## Setting the volume per atom of TiN (rock salt) through the choice of biaxial strain in the (111) plane

Question: at which biaxial strain in the (111) plane does the volume per atom of TiN (rock salt) reach 9.65 Å³, within 0.02 Å³? We answer it with calculations using MEAM in LAMMPS. The available settings are 0, +0.8, +1.6 and +2.4 %. There are no runs at any other setting.

First run, at 0 %: 9.54 Å³. We know that stretching a crystal usually gives it more volume. With the current value too low, that points to +1.6 %, and the run there gives 9.74 Å³. A linear estimate from the last two runs gives about +0.88 %. The closest available setting is +0.8 %, and it gives 9.64 Å³. That is close enough to 9.65 Å³, within the tolerance, so the search ends after three runs.